# Tuning the lattice parameter a of Sr2VInS6 (Pmm2) by pressure

The goal is a lattice parameter a of 4.4116 Å for Sr2VInS6 (Pmm2), within 0.0010 Å. We vary the pressure and calculate with r2SCAN in the unnamed plane-wave code. Calculations are available only at 0, 2, 4 and 8 GPa.

The search begins at 0 GPa, with a result of 4.4278 Å. The value so far is too high. Since pressure usually shortens the lattice parameters, the next run uses 2 GPa. It gives 4.4112 Å. The tolerance is met, and the search ends here.